# NaCNO (R3m): steering its volume per atom with the biaxial strain in the (11-20) plane

For NaCNO (R3m), the goal is a volume per atom of 13.643 Å³, with a tolerance of 0.030 Å³. The setting to vary is the biaxial strain in the (11-20) plane, and each run is an r2SCAN calculation in VASP 6.6.1. The available runs cover -2, -1, 0, +1 and +2 % and nothing in between.

A first run at +2 % returns 14.100 Å³. The value so far is too high. Since stretching a crystal usually gives it more volume, the next setting to try is 0 %, which gives 13.789 Å³.

The last two results, joined by a straight line, suggest about -0.9 %. At -1 %, the nearest setting on offer, the value is 13.647 Å³. This result falls inside the tolerance, and the search stops here.

All of the runs discussed above are gathered here in the order they were performed.

```
strain (%),volume per atom (Å³)
2,14.100
0,13.789
-1,13.647
```